## GeTe (R3m): locating the share of Te replaced by Se that yields a chosen lattice parameter a

Using PBEsol in the unnamed plane-wave code, runs on GeTe (R3m) are made at several values of share of Te replaced by Se until the lattice parameter a comes to 4.117 Å, within 0.010 Å. Only the settings 0, 25, 50, 75 and 100 % were available for the calculations.

The series began at 50 %, with a result of 4.051 Å. As the value is too low and the direction is not yet known, a second point was calculated at 75 %. The result was 3.987 Å. A straight line through the last two runs reaches the target at about 24 %. The nearest available setting, 25 %, gave 4.113 Å. This meets the target of 4.117 Å: at 25 %, the result is 4.113 Å. The search took three runs.

The runs described above are listed below in the order in which they were carried out.

```
share replaced (%)  a (Å)
50                  4.051
75                  3.987
25                  4.113
```